Finding the right thickness of a film with (001) faces for the ionisation energy of LiAlO2 (P4_12_12)

The goal is to find the thickness of a film with (001) faces at which the ionisation energy of LiAlO2 (P4_12_12) comes to 6.340 eV, give or take 0.002 eV. The tool for this is PBEsol, run in Quantum ESPRESSO. The calculations could be run only at 4.7, 7.8, 11 and 14.1 Å.

The search begins at 14.1 Å, which gives 6.346 eV.

The first run sat at one end of the range of settings, and its result came out too high. That leaves settings on one side only. The next run, at 7.8 Å, gives 6.321 eV.

The runs at 7.8 Å and 14.1 Å bracket the target. A run at 11 Å, in between, gives 6.340 eV.

It lies within the tolerance of the target. No further run is needed.

The table below lists every run described above, in the order in which it was made.

```json
[
  {"thickness (Å)": 14.1, "ionisation energy (eV)": 6.346},
  {"thickness (Å)": 7.8, "ionisation energy (eV)": 6.321},
  {"thickness (Å)": 11, "ionisation energy (eV)": 6.340}
]
```